The task here is to find the biaxial strain in the (100) plane at which Ti10SiGe5 (Amm2) has a volume per atom of 16.073 Å³, allowing 0.040 Å³ either way. The calculations use PET-OMAD-S in UPET. I can only run the calculation at the following settings: 0, +1, +2 and +3 %.

I begin at 0 %, which gives 15.556 Å³. My result is too low at this point. Since stretching a crystal usually gives it more volume, the next setting should be +1 %. It gives 15.803 Å³. A linear estimate based on the last two runs gives about +2.1 %. Since +2 % is the nearest setting available, I run it and find 16.059 Å³. With this I have reached 16.073 Å³ within the tolerance, after three runs in all.

The following table gives all of these runs in the order in which I made them.

```
strain (%)  volume per atom (Å³)
0                         15.556
1                         15.803
2                         16.059
```